### The density of states near the Fermi level across crystals that contain boron and a match to the target

Here is how I searched 15 crystals that contain boron for a density of states near the Fermi level of 0.894 states/eV per atom, to within 0.040 states/eV per atom. Each candidate was calculated separately with optB88-vdW in CP2K.

I already had the mean atomic mass for all of them:

```
candidate  structure  mean atomic mass (u)
LaBC            I4mm                  53.9
ScB3N4          Imm2                  16.7
B4Sb2PN          R3m                  41.5
AlBAsN            Cm                  31.7
TaB        rock salt                  95.9
TaB2          P6/mmm                  67.5
AlBSbN            Cm                  43.4
TaNbB2        P4/mmm                  73.9
GaBSbP           R3m                  58.3
AlB3Sb2N2       Pmm2                  41.4
WB           WC type                  97.3
Sc3InB         Pm-3m                  52.1
InB4N5           R3m                  22.8
Sc3TlB         Pm-3m                  70.0
InBSb2           R3m                  92.3
```

For crystals that contain boron, previous results suggest that a higher mean atomic mass tends to mean a higher density of states near the Fermi level, and I picked candidates accordingly.

The first candidate was LaBC. Its density of states near the Fermi level is 0.466 states/eV per atom.

That was too low. I tried InBSb2 next, with a mean atomic mass of 92.3 u, which is higher, and found 0.193 states/eV per atom.

The result for InBSb2 moved away from the target, against the rule of thumb, so the mean atomic mass clearly isn't all that counts. I carried on with the search. As the last result was too low, the search moved to a higher mean atomic mass and took WB (97.3 u), giving 0.891 states/eV per atom.

So this one fits, and I did not need to look further.